Volume per atom of Ga2O3 (R-3c) as a function of pressure

For Ga2O3 (R-3c), the pressure is varied until the volume per atom is within 0.010 Å³ of 9.944 Å³. All runs use PBE in ABINIT. The data set contains runs at 0, 1.5, 3 and 6 GPa and at no other settings.

The first run, at 0 GPa, gives 10.045 Å³.

The current value is too high. Since pressure lowers the volume per atom, the next setting is 1.5 GPa, which gives 9.971 Å³.

Right direction, insufficient step. Next run at 3 GPa: 9.899 Å³.

The target 9.944 Å³ is bracketed but not met. The results for 1.5 GPa and 3 GPa, two neighbouring settings, both miss the tolerance. 1.5 GPa is the closer of the two, with 9.971 Å³. A linear fit through both results meets 9.944 Å³ at about 2.1 GPa.